We want the share of Ge replaced by C at which Si5Ge6Sn (Cm) has a volume per atom of 16.436 Å³, give or take 0.600 Å³. The runs below use GFN1-xTB in tblite. Only the following settings are available for the runs: 0, 16.7, 50 and 100 %.

At 0 % the result is 23.784 Å³. Too high on the first try, and that try was already at one end of the range. So the remaining candidates all lie on one side, and the next run uses 16.7 %, giving 21.357 Å³. A linear estimate from the last two runs says about 51 %. So the next run is at 50 %, the nearest available, giving 16.725 Å³. That is within the tolerance, so the search stops here.

All of the runs discussed so far, in the sequence they were performed:

```
share replaced (%),volume per atom (Å³)
0,23.784
16.7,21.357
50,16.725
```